Which of the crystals that contain tantalum has the density of states near the Fermi level we need

Among 9 crystals that contain tantalum, the aim was to find one whose density of states near the Fermi level is 0.621 states/eV per atom, give or take 0.020 states/eV per atom. Each candidate was calculated in turn with PBE+SOC, using the unnamed plane-wave code.

The table below lists each candidate together with its mean atomic mass, known beforehand.

| candidate | structure | mean atomic mass (u) |
|---|---|---|
| TaGe | I-4m2 | 126.79 |
| TaMo | Cmmm | 138.45 |
| TaC | rock salt | 96.48 |
| TaRe | Cmmm | 183.58 |
| TaW | Cmmm | 182.39 |
| TaSiC2 | P6_3mc | 58.26 |
| TaN | wurtzite | 97.48 |
| TaNb | Cmmm | 136.93 |
| TaSi2 | I4/mmm | 79.04 |

For crystals that contain tantalum, previous results suggest that where the mean atomic mass is higher, the density of states near the Fermi level is mostly higher too. I let that guide the search. The first candidate was TaSi2, with a density of states near the Fermi level of 0.279 states/eV per atom. Too low, so I moved to a crystal with a higher mean atomic mass, namely TaGe (126.79 u), which gave 0.611 states/eV per atom. This crystal fits the target, so no further candidates needed checking.